Crystals of two elements with a chosen estimated Vickers hardness

Here we look for a crystal among 10 crystals of two elements with an estimated Vickers hardness of 22.5 GPa, within 0.7 GPa, calculating the estimated Vickers hardness with PBEsol in VASP candidate by candidate. From earlier calculations, the candidates have the following values of mean nearest-neighbour distance.

<table>
<tr><th>candidate</th><th>structure</th><th>mean nearest-neighbour distance (Å)</th></tr>
<tr><td>Si7C</td><td>Pmm2</td><td>2.13</td></tr>
<tr><td>AlN</td><td>wurtzite</td><td>1.89</td></tr>
<tr><td>Si2Ge</td><td>I4_1/amd</td><td>2.37</td></tr>
<tr><td>AlSb</td><td>Pa-3</td><td>2.65</td></tr>
<tr><td>Si2Sn</td><td>P3m1</td><td>2.47</td></tr>
<tr><td>Si3Ge</td><td>P-3m1</td><td>2.37</td></tr>
<tr><td>SnC7</td><td>P-43m</td><td>1.70</td></tr>
<tr><td>InAs</td><td>Pa-3</td><td>2.62</td></tr>
<tr><td>Si7Sn</td><td>P-4m2</td><td>2.39</td></tr>
<tr><td>Si3N4</td><td>I-43d</td><td>1.75</td></tr>
</table>

For crystals of two elements, earlier results point to a simple pattern: the mean nearest-neighbour distance and the estimated Vickers hardness tend to move in opposite directions. A larger mean nearest-neighbour distance mostly means a lower estimated Vickers hardness, and the choice follows from that.

The first crystal calculated is InAs. Its estimated Vickers hardness is 4.0 GPa.

Since the result is below the target, a crystal with a smaller mean nearest-neighbour distance comes next. AlN, at 1.89 Å, gives 18.1 GPa.

The value falls short, so the search turns to SnC7, whose mean nearest-neighbour distance is smaller at 1.70 Å. Its result is 31.1 GPa.

The last two results, joined by a straight line, suggest a mean nearest-neighbour distance of about 1.83 Å. Next is therefore Si3N4, at 1.75 Å, the nearest remaining candidate, giving 22.1 GPa.

That matches 22.5 GPa within the tolerance, so this crystal is the one sought, found after four runs.